For RbMnTe2 (I-4m2), we want the biaxial strain in the (100) plane at which its Fermi velocity equals 3.72 ×10⁵ m/s within 0.01 ×10⁵ m/s. Runs with PBEsol in SIESTA 5.4.2 settle this. The geometries were not relaxed in this step, but earlier with PBE. The settings available for the runs were 0, +1, +2 and +3 %, and no others.

At 0 %, the first calculation gives 3.77 ×10⁵ m/s. Our first run used the outermost setting there is, and the value it gave is too high. That leaves just one side to explore, so we move on to +1 %, which yields 3.72 ×10⁵ m/s. With this result inside the tolerance, we can stop the search.